Which of these 12 point defects in crystals that contain osmium has a substitution energy of 1.4 eV, within 0.1 eV? Each candidate is calculated in turn, with PBEsol in VASP.

Each candidate has a known change in volume per atom from earlier work. The values are these:

<table>
<tr><th>candidate</th><th>crystal structure</th><th>defect</th><th>change in volume (%)</th></tr>
<tr><td>YOs2</td><td>P6_3/mmc</td><td>Hf-doped, cell of 36 atoms</td><td>-0.6</td></tr>
<tr><td>Li2NbOsO6</td><td>R-3</td><td>Bi-doped, cell of 40 atoms</td><td>2.3</td></tr>
<tr><td>ZrOsP</td><td>P-62m</td><td>As-doped, cell of 27 atoms</td><td>1.0</td></tr>
<tr><td>OsB2</td><td>Pmmn</td><td>Fe-doped, cell of 24 atoms</td><td>-2.0</td></tr>
<tr><td>TaAlOs2</td><td>Heusler</td><td>Ga-doped, cell of 32 atoms</td><td>0.1</td></tr>
<tr><td>CsOs2O6</td><td>Fd-3m</td><td>K-doped, cell of 36 atoms</td><td>-0.6</td></tr>
<tr><td>ScOs2</td><td>P6_3/mmc</td><td>Hf-doped, cell of 36 atoms</td><td>0.0</td></tr>
<tr><td>SrCaOsH6</td><td>F-43m</td><td>Re-doped, cell of 36 atoms</td><td>0.9</td></tr>
<tr><td>TiOs</td><td>CsCl type</td><td>Pt-doped, cell of 32 atoms</td><td>0.3</td></tr>
<tr><td>OsSb2</td><td>Pnnm</td><td>Ta-doped, cell of 24 atoms</td><td>1.9</td></tr>
<tr><td>LaOs4As12</td><td>Im-3</td><td>Mo-doped, cell of 34 atoms</td><td>1.1</td></tr>
<tr><td>OsSe2</td><td>Pa-3</td><td>Bi-doped, cell of 24 atoms</td><td>2.6</td></tr>
</table>

Among point defects in crystals that contain osmium, earlier results link the two properties. When the change in volume per atom is larger, the substitution energy is mostly higher. The choice follows this.

The search begins with Bi-doped Li2NbOsO6, whose substitution energy is 6.3 eV.

The result is above the target. So the next pick is Hf-doped YOs2, with a smaller change in volume per atom of -0.6 %. It gives -0.1 eV.

Draw a straight line through the last two results. The target falls at a change in volume per atom of roughly 0.1 %. Next: Ga-doped TaAlOs2, with 0.1 %. It gives 0.9 eV.

By a linear estimate the target lies at a change in volume per atom near 0.4 %. Among those left, Pt-doped TiOs is closest (0.3 %). Its result: 0.1 eV.

Pt-doped TiOs breaks the rule of thumb. Its result lies further from the target. Other factors besides the change in volume per atom matter. The search continues. Since the result is too low, the next candidate has a larger change in volume per atom. This is Mo-doped LaOs4As12, with 1.1 %. Its result: 1.4 eV.

The tolerance is met, so this is the crystal we wanted.